The objective is a density of 4.28 g/cm³ for Si2GeSn (R3m), to within 0.01 g/cm³, by adjusting the biaxial strain in the (0001) plane. Each run is a MACE-MPA-0 calculation in MACE 0.3.16. Calculations are available only at the following settings: -3.6, -2.4, -1.2 and 0 %.

The search begins at -2.4 %, which gives 4.34 g/cm³.

The value so far is too high. Since stretching a crystal usually lowers its density, the next run uses 0 %, which gives 4.21 g/cm³.

A linear estimate from the last two runs places the target near -1.3 %. The run is therefore made at -1.2 %, the closest available setting, and gives 4.28 g/cm³.

The result is close enough to the target, and the search stops after three runs.

The following table records all runs described above, in chronological order.

```
strain (%),density (g/cm³)
-2.4,4.34
0,4.21
-1.2,4.28
```